## Screening of crystals that contain bismuth by band gap

Which of 14 crystals that contain bismuth has a band gap of 0.48 eV, within 0.08 eV? The band gap is calculated for one candidate at a time, with PBE in Quantum ESPRESSO. Before these calculations, the geometries were relaxed with PBE+D3(BJ).

The table lists the mean atomic mass of all candidates, known beforehand.

| candidate | structure | mean atomic mass (u) |
|---|---|---|
| CuBiH4O4 | P2/m | 34.1 |
| AlBiO3 | R3c | 56.8 |
| Bi4TeSeS4 | Cm | 117.1 |
| AlBiO3 | P4mm | 56.8 |
| TaBiC2 | R3m | 103.5 |
| Bi4TeSe2S3 | Cm | 121.8 |
| Bi4TeSe5 | C2/m | 135.8 |
| BiSbTeSe2 | R3m | 123.3 |
| In2AuBi2 | I4mm | 168.9 |
| NbBi2SbI2 | P-6m2 | 147.7 |
| AlBiO3 | cubic perovskite | 56.8 |
| In2CuBi2 | I4mm | 142.2 |
| Bi4TeSe3S2 | Cm | 126.5 |
| ZnHgBiI | P3m1 | 150.5 |

The search relies on earlier results for crystals that contain bismuth. In these, the band gap is mostly smaller where the mean atomic mass is higher. Starting candidate: In2AuBi2, with 0.00 eV. The value is too low, so the search moves to a lower mean atomic mass. NbBi2SbI2 has 147.7 u, and its result is 0.00 eV. That is too low. Next comes a crystal with a lower mean atomic mass: BiSbTeSe2, at 123.3 u. It gives 0.34 eV. Linear estimate from the last two results: mean atomic mass of about 113.3 u. Nearest remaining candidate: Bi4TeSeS4, 117.1 u. Result: 0.42 eV. This is the crystal that was looked for. The search ends here.